The volume per atom of WSi2 (I4/mmm) and the biaxial strain in the (100) plane needed to hit the target

To see where the volume per atom of WSi2 (I4/mmm) comes to 13.32 Å³ within 0.02 Å³, I varied the biaxial strain in the (100) plane and calculated each case with PBEsol in VASP. Any run I do has to be at one of -1.5, -1, -0.5 and 0 %, as no other settings are possible.

The first calculation was at 0 %. It came out at 13.38 Å³. The last result was too high, and since stretching a crystal usually gives it more volume, -0.5 % was the sensible next setting. That run gave 13.28 Å³. I could not find a setting within the tolerance. The target, 13.32 Å³, lies between what I got for -0.5 % and for 0 %, which are next to each other in the list. -0.5 % is closer, with 13.28 Å³, and linear interpolation suggests the target would be reached near -0.30 %.